# Strain along [0001] under uniaxial stress as a means of adjusting the uniaxial stress of InN (wurtzite)

We sought the strain along [0001] under uniaxial stress at which the uniaxial stress of InN (wurtzite) reaches 1.749 GPa, within 0.200 GPa, using PBE+D4 calculations in VASP. No setting other than -1, -0.5, +0.5 and +1 % is accessible to the calculations.

The starting point was -1 %, which gave -1.623 GPa. So far the result is too low. It is known that more stretching needs more tensile stress. The search therefore moves to -0.5 %. There the value is -0.826 GPa. A linear estimate from the last two runs places the target near +1.12 %. We used the nearest available setting, +1 %, and obtained 1.750 GPa. This meets the tolerance. In total, the search required three runs.

A complete record of the runs, in the order in which they were made, is given in the table below.

```
strain (%)	uniaxial stress (GPa)
-1	-1.623
-0.5	-0.826
1	1.750
```